Among 9 zinc-doped crystals, find one with a substitution energy of 0.561 eV (tolerance 0.100 eV). Calculations: HSE06 in the unnamed plane-wave code, one candidate per run.

Previous calculations provide the distance to the site's neighbours for each candidate, listed below.

| candidate | crystal structure | defect | mean distance to neighbours (Å) |
|---|---|---|---|
| HfCo4Ge6 | I-42m | Zn-doped, cell of 33 atoms | 2.4115 |
| CuPSe | Pnma | Zn-doped, cell of 24 atoms | 2.4477 |
| YGaO3 | Pnma | Zn-doped, cell of 40 atoms | 2.0366 |
| La4InTe3 | I4/mmm | Zn-doped, cell of 32 atoms | 3.1888 |
| AlCo2Si2 | P-3m1 | Zn-doped, cell of 45 atoms | 2.3801 |
| BaMgAgGe2 | I-4m2 | Zn-doped, cell of 45 atoms | 2.7500 |
| SiN2 | Pa-3 | Zn-doped, cell of 48 atoms | 2.0014 |
| Nb | bcc | Zn-doped, cell of 32 atoms | 2.8272 |
| TiAl3 | Cu3Au type | Zn-doped, cell of 32 atoms | 2.7912 |

Earlier results for zinc-doped crystals show that a larger distance to the site's neighbours mostly goes with a lower substitution energy, which guides the choice here. Starting with Zn-doped Nb: -0.003 eV. Too low. A smaller distance to the site's neighbours should help, so the next candidate is Zn-doped BaMgAgGe2, with a distance to the site's neighbours of 2.7500 Å. It gives 0.601 eV. That is the one, so no further candidates need to be checked.